Selection of a crystal with a specified formation energy from crystals of space group P-6m2 that contain carbon

It was to be determined which of 8 crystals of space group P-6m2 that contain carbon has a formation energy of −0.2306 eV/atom within 0.0200 eV/atom. Candidates were calculated one after the other using Quantum ESPRESSO 7.5 at the LDA level. The volume per atom of each candidate is known from earlier calculations and is listed below.

| candidate | volume per atom (Å³) |
|---|---|
| Na2Hg2SeC | 20.766 |
| Na2Hg2CS | 19.691 |
| MnAu3B2C2 | 11.453 |
| MnNi3B2C2 | 7.847 |
| TaCrWC | 12.559 |
| VBC | 7.288 |
| GeSiC2 | 14.296 |
| MnRh3B2C2 | 9.275 |

In earlier results for crystals of space group P-6m2 that contain carbon, candidates with a larger volume per atom mostly showed a higher formation energy as well. The search is directed accordingly. A first calculation for Na2Hg2SeC gave 0.5009 eV/atom. A result above the target was obtained, so MnAu3B2C2 was selected, having a smaller volume per atom of 11.453 Å³. The calculation gave 1.0022 eV/atom. The result for MnAu3B2C2 moved away from the target, contrary to the rule of thumb. The volume per atom is therefore not the only factor, and the search was continued. Since the last result was too high, a candidate with a smaller volume per atom was taken. For VBC (7.288 Å³), −0.2192 eV/atom was obtained. This crystal is therefore the one that was sought, and the search is ended.